The band gap of crystals of space group P3m1: selecting a candidate with a desired value

The search covers 9 crystals of space group P3m1, of which one with a band gap of 0.5 eV, to within 0.1 eV, is required. Each candidate is calculated individually with PW91 in Quantum ESPRESSO 7.5. The structures used here are those obtained from a previous relaxation with PBE.

For each candidate, the mean atomic mass is already available and is listed below.

| candidate | mean atomic mass (u) |
|---|---|
| MgZnSeS | 50 |
| Y3Sc2InN6 | 46 |
| Ru2Mo2CN3 | 56 |
| ZnHgTeSe | 118 |
| SnC | 65 |
| SiC | 20 |
| MgSiN2 | 20 |
| ZnPbS2 | 84 |
| Cu7Ag2Sn2Bi | 92 |

For crystals of space group P3m1, earlier results suggest that a higher mean atomic mass usually accompanies a smaller band gap, and the candidates are chosen with this in mind.

The first calculation, for Ru2Mo2CN3, gives a band gap of 0.0 eV. This result is too low, so a crystal with a lower mean atomic mass is taken next: SiC, with a mean atomic mass of 20 u. It gives 0.7 eV. Being too high, this value points to a crystal with a higher mean atomic mass. Y3Sc2InN6, with 46 u, is calculated next and gives 0.5 eV. Accordingly, this is the crystal that was looked for, and no further candidates need be examined.